Among 13 crystals that contain oxygen, which one has a maximum zone-centre phonon frequency without LO shift of 1188 cm⁻¹, within 30 cm⁻¹? We calculate the maximum zone-centre phonon frequency without LO shift one candidate at a time with SevenNet-l3i5 in SevenNet. The earlier calculations give us the mean nearest-neighbour distance of every candidate, as the table shows:

| candidate | mean nearest-neighbour distance (Å) |
|---|---|
| Sr2RuPbO6 (P4/mmm) | 2.185 |
| KAgH2O2 (Amm2) | 1.517 |
| ScGa3Cu4O8 (P-3m1) | 1.905 |
| Sr3ZrNb2O9 (P-3m1) | 2.220 |
| Li4NbZn3O8 (R-3m) | 2.069 |
| ZnCuSn2O6 (R3) | 2.061 |
| CaZn2SnO4 (C2/m) | 2.194 |
| TiMnPb2O6 (P4/mmm) | 2.121 |
| KTa2HO6 (R3) | 1.870 |
| Ca2NbSnO6 (Pmm2) | 2.107 |
| HfGeO4 (Pc) | 1.885 |
| Hf2Ti3O10 (R-3m) | 2.079 |
| HgGeSnO (R3m) | 2.279 |

Among earlier results for crystals that contain oxygen, those with a larger mean nearest-neighbour distance mostly have a lower maximum zone-centre phonon frequency without LO shift, so that is what guides the choice here. Beginning with KAgH2O2, we get a maximum zone-centre phonon frequency without LO shift of 3686 cm⁻¹. We're above the target, so we pick Ca2NbSnO6, whose mean nearest-neighbour distance of 2.107 Å is larger. That gives 629 cm⁻¹. Drawing a straight line through the last two points, the target should sit near a mean nearest-neighbour distance of 1.999 Å. The closest remaining candidate is ZnCuSn2O6, at 2.061 Å, which gives 556 cm⁻¹. The rule of thumb let us down with ZnCuSn2O6, whose result moved away from the target. The mean nearest-neighbour distance is only part of the picture, and we continue. Since that is too low, ScGa3Cu4O8, with a smaller mean nearest-neighbour distance of 1.905 Å, is next. Result: 723 cm⁻¹. The value is too low. The next choice is therefore KTa2HO6, which has a smaller mean nearest-neighbour distance of 1.870 Å, and its result is 1191 cm⁻¹. So the search stops here, since this crystal is the one we were after, found after five runs.